## Finding the share of Ge replaced by C that gives SiGe (Imm2) a target lattice parameter c

Using PET-OMat-S as run in UPET, calculations are performed for SiGe (Imm2) at several values of the share of Ge replaced by C until its lattice parameter c lies within 0.05 Å of 4.63 Å. For this question, the available settings are 0, 16.7, 66.7, 83.3 and 100 %. Runs at any setting in between cannot be made.

As a starting point, a run at 0 % yields 5.60 Å.
With the first run at an extreme setting and its value too high, all remaining choices lay on one side. Of these, 16.7 % was taken next. Its result was 5.36 Å.
The last two runs define a straight line that crosses the target at about 67 %. Of the available settings, 66.7 % is closest, and it yields 4.87 Å.
The last step went in the right direction but not far enough, so the next run is made further on, at 83.3 %. It gives 4.65 Å.
This result lies close enough to the target, so no further runs are needed.